### Finding a crystal with a chosen volume per atom among crystals of space group I4/m

We have 10 crystals of space group I4/m and want one with a volume per atom of 11.05 Å³, give or take 0.10 Å³. The volume per atom is calculated with PBEsol, using CP2K 2026.2, for one crystal at a time.

Here are the candidates together with their known mean atomic mass.

| candidate | mean atomic mass (u) |
|---|---|
| ScHf4N5 | 82.90 |
| ZrHfPb2O6 | 78.01 |
| Li4RhH4 | 14.97 |
| Sr2ZrSnO6 | 48.12 |
| Sr2HfSnO6 | 56.84 |
| Sr2TiPtO6 | 51.42 |
| Sr2CaWO6 | 49.52 |
| Sr2ZrRuO6 | 46.35 |
| Ba4CaO5 | 66.94 |
| Mg2ZrHfO6 | 41.43 |

The search is guided by a trend seen in earlier results for crystals of space group I4/m, where a higher mean atomic mass mostly goes with a larger volume per atom.

1. We begin with Sr2CaWO6, which gives 13.79 Å³.
2. Too high. We therefore choose Mg2ZrHfO6, with a lower mean atomic mass of 41.43 u, and obtain 12.32 Å³.
3. To bring the result down, we pick a crystal with a lower mean atomic mass, namely Li4RhH4 at 14.97 u. The calculation gives 8.72 Å³.

After three runs, the search ends without a match. The results so far, together with the rule that guided the search, place the wanted crystal at a mean atomic mass between 14.97 u and 41.43 u, but none of the untried candidates falls in that range. The closest result was that of Mg2ZrHfO6, at 12.32 Å³.